Here's the question. At what number of layers does the minimum direct gap of SnSeS (P3m1) reach 1.370 eV, within 0.010 eV? We answer it with PBE+D3 calculations in VASP. We can't pick any setting we like. We can run at 1, 2, 3 and 4 layers, and only there.

At 3 layers, the result is 1.135 eV. That's our starting point. That's too low. One run doesn't tell us which way to go. So we try 4 layers next. It gives 1.087 eV. Wrong direction. We turn around and try 2 layers. Result: 1.209 eV. The value moved toward the target but stopped short. So we try 1 layer, further along. It gives 1.373 eV. That is inside the tolerance. We end the search after four runs.